Finding the pressure at which WMoO6 (P4mm) has the desired volume per atom

The aim is to find the pressure at which the volume per atom of WMoO6 (P4mm) comes to 13.40 Å³, within 0.04 Å³. Calculations with PET-MAD-S 1.6 in UPET 0.3.1 are used for this. Calculations are possible at 0, 3, 6 and 9 GPa and at no other settings.

The first run, at 9 GPa, gives 13.18 Å³.

It is known that pressure lowers the volume per atom. With the current value too low, this points to 3 GPa as the next setting, which gives 13.70 Å³.

A linear estimate through the two latest runs gives about 6.5 GPa. The run at the nearest setting, 6 GPa, yields 13.42 Å³.

The target is 13.40 Å³, and this result falls within the tolerance. The search ends after three runs.